# Finding the biaxial strain in the (001) plane for a target phonon-limited resistivity at 300 K in NbGa3 (I4/mmm)

The task is to find the biaxial strain in the (001) plane that gives NbGa3 (I4/mmm) a phonon-limited resistivity at 300 K of 24.64 μΩ cm. The result may differ from the target by 0.30 μΩ cm. Each run uses PBEsol in the unnamed code. The available settings are limited to -1.5, -0.75, 0, +0.75 and +1.5 %.

At -0.75 %, the first run gives 22.13 μΩ cm. The value so far is too low. The direction of change is not yet known. A run at 0 % is made to find it. It gives 23.88 μΩ cm. The change was in the right direction. It was too small. A run further on, at +1.5 %, gives 25.89 μΩ cm. Drawing a straight line through the last two results gives about +0.57 % for the target. The nearest setting available is +0.75 %. It yields 24.71 μΩ cm. That meets the target of 24.64 μΩ cm. No further runs are needed.